The question is this. At what pressure does the lattice parameter a of MgCu2F12 (P-4m2) reach 5.5754 Å, within 0.0040 Å? We answer it with rev-vdW-DF2 calculations in Quantum ESPRESSO. Only a fixed set of settings is allowed: 0, 0.5, 1 and 2 GPa.

Run one, at 0 GPa, returns 5.6474 Å. The current value is too high. It is known that pressure usually shortens the lattice parameters. This points towards 0.5 GPa, which gives 5.6273 Å. A straight line through the last two runs reaches the target at about 1.79 GPa. The nearest setting available is 2 GPa. It gives 5.5742 Å. That is close enough to 5.5754 Å. The search stops after three runs.